Candidate by candidate, PBEsol calculations in VASP test 13 crystals of space group P-3 for a band gap within 0.200 eV of 2.835 eV.

Earlier work has calculated the mean nearest-neighbour distance for all candidates. The table lists them.

| candidate | mean nearest-neighbour distance (Å) |
|---|---|
| Mg4Ta2O9 | 1.94 |
| BaAl2Si2O8 | 1.73 |
| Li14P2N6O3 | 1.85 |
| K2SnAs2S6 | 2.46 |
| Ba3Si6N2O12 | 1.78 |
| CsW3Cl9 | 2.49 |
| K2HfSb2S6 | 2.67 |
| Ba3P6N8O6 | 1.73 |
| BaSr2Si6N2O12 | 1.77 |
| Y6Fe3Cu | 2.73 |
| Sr3Si6N2O12 | 1.76 |
| K2TeO3 | 2.16 |
| Ta4CN | 2.15 |

Among crystals of space group P-3, a larger mean nearest-neighbour distance mostly goes with a smaller band gap, according to earlier results. The search uses this to pick its next candidate. The search starts with Y6Fe3Cu. Its band gap is 0.000 eV. Too low. We turn to K2TeO3, whose mean nearest-neighbour distance is smaller at 2.16 Å, and obtain 3.453 eV. Since the value lies above the target, we choose K2SnAs2S6 for its larger mean nearest-neighbour distance, 2.46 Å. Its result is 1.197 eV. For a crystal that meets the target of 2.835 eV, the results and the search rule call for a mean nearest-neighbour distance from 2.16 Å to 2.46 Å. That is where the search stops, because no untried candidate falls in the range. The closest value so far, 3.453 eV, belongs to K2TeO3.